The question is at which thickness of a film with (110) faces the mean nearest-neighbour distance of Ni (fcc) comes to 2.4008 Å, within 0.0040 Å. The runs use PBE in VASP 6.6.1. Runs are possible only at 3.7, 6.2, 8.7 and 11.2 Å.

The first run, at 8.7 Å, gives 2.4201 Å.

Above the target. One point gives no direction. Second run at 11.2 Å: 2.4292 Å.

The step made things worse. At 6.2 Å, on the other side, the run gives 2.4021 Å.

The target 2.4008 Å is met within the tolerance. The search ends here.